Using LDA in Quantum ESPRESSO, we look for the biaxial strain in the (0001) plane that gives WS2 (P6_3/mmc) a mean nearest-neighbour distance of 2.395 Å, within 0.001 Å. Calculations are available only at the following settings: -2, -1, 0, +1 and +2 %.

We begin at 0 % and obtain 2.389 Å. It helps here to recall that stretching a crystal usually moves its atoms apart. The value obtained so far is too low, so the next run uses +1 %, on the side this indicates, and yields 2.395 Å. The target of 2.395 Å is thus met within the tolerance, and the search ends.